## On the biaxial strain in the (0001) plane required for a given density of ZnCdTe2 (R3m)

For ZnCdTe2 (R3m), the biaxial strain in the (0001) plane is sought at which the density equals 5.63 g/cm³ within a tolerance of 0.01 g/cm³. The calculations are done with PBE in the unnamed code. The settings for which runs can be made are limited to -2, -1, 0, +1 and +2 %. Values between or beyond these cannot be calculated.

A first run is made at 0 %. It gives 5.48 g/cm³. It is known that stretching a crystal usually lowers its density. As the value so far is too low, the next setting lies on the side this indicates, and the run at −1 % gives 5.56 g/cm³.

Taking the last two runs and assuming a straight line, the target is expected near −1.9 %. The nearest possible setting is −2 %, and it gives 5.63 g/cm³. This is within the tolerance, and the search ends here.